This search targets a volume per atom of 12.88 Å³ (within 0.05 Å³) for Lu2YScO6 (R32), varying the pressure. All runs use PBE in CP2K. Runs can be performed at 0, 3, 6 and 12 GPa, but not at any intermediate setting.

We start at 0 GPa, which gives 13.98 Å³.

Given that pressure lowers the volume per atom, we step from a result that is too high to 6 GPa. There we find 13.37 Å³.

The last two runs suggest, on a straight line, a setting of about 10.8 GPa. We use 12 GPa and get 12.88 Å³.

The result falls within the tolerance, and no further runs are needed.